Looking among crystals of 5 elements for a given formation energy

The question is which of 10 crystals of 5 elements has a formation energy of -0.862 eV/atom, within 0.060 eV/atom. We calculate the formation energy one candidate at a time, with PBEsol in VASP 6.6.1. Before choosing, we list the mean nearest-neighbour distance of each candidate, which earlier calculations have already provided.

```
candidate	mean nearest-neighbour distance (Å)
Mg4Ga2Ag2Se7S (Pm)	2.4352
CsRbSn2Pb2O7 (P3)	2.1594
ZrHf2TiVN5 (Imm2)	2.1494
ScInSiSnO7 (P1)	1.8284
HfSiGePbO8 (Imm2)	1.8732
BaNiWSnO6 (F-43m)	2.1171
NbSiGe2Sn2C2 (P3m1)	2.1519
NaY3TeSeS3 (P-6)	2.6183
BaCoWSnO6 (F-43m)	2.1211
CsRbNaScF6 (P4_2/mmc)	2.2607
```

We are guided by earlier results for crystals of 5 elements, in which those with a larger mean nearest-neighbour distance mostly show a higher formation energy.

First we calculate CsRbSn2Pb2O7 and obtain -1.475 eV/atom. The value falls short, so we go to Mg4Ga2Ag2Se7S, whose mean nearest-neighbour distance of 2.4352 Å is larger. We obtain -0.828 eV/atom. That matches the target of -0.862 eV/atom, so this crystal is the one sought.